Which of 15 crystals that contain aluminium has a band gap of 0.8 eV, within 0.1 eV? We calculated the band gap with PBE+rVV10L in VASP, one candidate at a time. The table below lists the mean nearest-neighbour distance of each candidate from earlier calculations.

```
candidate  structure  mean nearest-neighbour distance (Å)
Sc2AlN3        P-3m1                                2.169
TiAl          P4/mmm                                2.818
GaAlP2           R3m                                2.376
Al4Cu         I4/mmm                                2.706
Al2O3           R-3c                                1.870
AlBN2          P-6m2                                1.660
Sr5AlCd4      P4/mmm                                3.465
ScAlN2          P3m1                                1.949
GaAlAs2          R3m                                2.475
Sr5AlHg4      P4/mmm                                3.429
ZnCrAlFe        P4mm                                2.559
AlCu            Pmmn                                2.533
GaAlN2           R3m                                1.914
AlPt       CsCl type                                2.669
Al3InN4        Pm-3m                                2.139
```

Among crystals that contain aluminium, a larger mean nearest-neighbour distance mostly goes with a smaller band gap, according to earlier results. This trend guided the search.

AlPt was calculated first. It gives 0.0 eV. To raise the result, we chose GaAlP2, whose mean nearest-neighbour distance is smaller (2.376 Å). This gives 1.5 eV. A straight line through the last two results points to a mean nearest-neighbour distance near 2.513 Å. The nearest candidate left is AlCu (2.533 Å), and it gives 0.0 eV. A linear estimate places the target near a mean nearest-neighbour distance of 2.449 Å. The closest remaining candidate is GaAlAs2, with 2.475 Å, which gives 0.7 eV. The search ends with GaAlAs2, which gives 0.7 eV, after four runs.